### Which of the crystals of four elements has the wanted minimum direct gap

One at a time, 16 crystals of four elements are calculated with LDA in SIESTA until one has a minimum direct gap of 3.66 eV, within 0.10 eV.

Each candidate has a known formation energy from earlier calculations. They are as follows.

\begin{tabular}{lr}
\hline
candidate & formation energy (eV/atom) \\
\hline
HfSn3Se6S2 (P3m1) & -0.6813 \\
Sr2HfSnO6 (C2/m) & -3.3548 \\
Al2GaAs2P (P3m1) & -0.4687 \\
GeBi2Sb2Te7 (P-3m1) & -0.1650 \\
AlIn4As3P2 (R3m) & -0.2586 \\
InBi2SbS6 (R3m) & -0.5066 \\
LiIn3P2Te2 (P-4m2) & -0.3762 \\
ZrHfPb2O6 (P4/mmm) & -2.9620 \\
Sc2TaNbO8 (P2) & -3.6944 \\
ZrHfGe2O8 (I-4) & -2.9735 \\
Li5AlTeN2 (P4/mmm) & -0.8126 \\
Al8Te3Se3S2 (Pm) & -0.6399 \\
Al2GaInN4 (Cm) & -1.2552 \\
BaCaZr2O6 (Amm2) & -3.7315 \\
Rb2TaNbO6 (Fm-3m) & -2.9868 \\
AlGa2Sb2As (P3m1) & -0.2147 \\
\hline
\end{tabular}

Earlier results for crystals of four elements show that those with a higher formation energy mostly have a smaller minimum direct gap. This guides the choice here, though the rule is drawn from crystals of four elements only.

The search starts with Rb2TaNbO6, whose minimum direct gap comes out at 1.62 eV.

That is too low, so next comes a crystal with a lower formation energy: BaCaZr2O6, at -3.7315 eV/atom. It gives 3.59 eV.

That result meets the target of 3.66 eV, and the search stops after two runs.